Which of 10 crystals of space group P3m1 had a density of states near the Fermi level of 0.25 states/eV per atom, within 0.01 states/eV per atom? The density of states near the Fermi level was calculated for one candidate at a time with rev-vdW-DF2 in VASP. The calculations started from structures that had already been relaxed with PBE.

The mean atomic mass was already known for every candidate, as the table below lists.

| candidate | mean atomic mass (u) |
|---|---|
| HfTa2NbN4 | 86.17 |
| PtSiSnC | 88.47 |
| Si2Ge3C3 | 38.76 |
| WMoN2 | 76.95 |
| Ge4SnC3 | 55.66 |
| Ta2NbVN4 | 70.22 |
| ZrTaCN | 74.55 |
| ZrTa2NbN4 | 75.26 |
| Si2Pb3C3 | 89.23 |
| Si2Sn3C3 | 56.04 |

Among crystals of space group P3m1, a higher mean atomic mass had mostly gone together with a higher density of states near the Fermi level in earlier results. The search made use of this. The first candidate was Ta2NbVN4, with a density of states near the Fermi level of 0.36 states/eV per atom. Too high, and the search moved to a lower mean atomic mass, choosing Ge4SnC3 (55.66 u), which gave 0.22 states/eV per atom. A straight line through the last two results put the target at a mean atomic mass of about 58.78 u. Of the remaining candidates, Si2Sn3C3 came nearest, with 56.04 u, and it gave 0.25 states/eV per atom. With that result, the search had found its crystal after three runs.